For HgBiO2 (P6_3/mmc), we look for the pressure that gives a density of 9.296 g/cm³ within 0.030 g/cm³. The density is calculated with BLYP, using SIESTA 5.4.2. For this question, the set of allowed settings is fixed: 0, 1.5, 3 and 6 GPa.

The first run, at 0 GPa, gives 8.957 g/cm³.
The next run uses 3 GPa and gives 9.313 g/cm³. This choice follows from two facts: the value so far is too low, and pressure raises the density.
The value is close enough to the target of 9.296 g/cm³, so no further run is needed.
An interpolation between the runs places exactly 9.296 g/cm³ at about 2.86 GPa.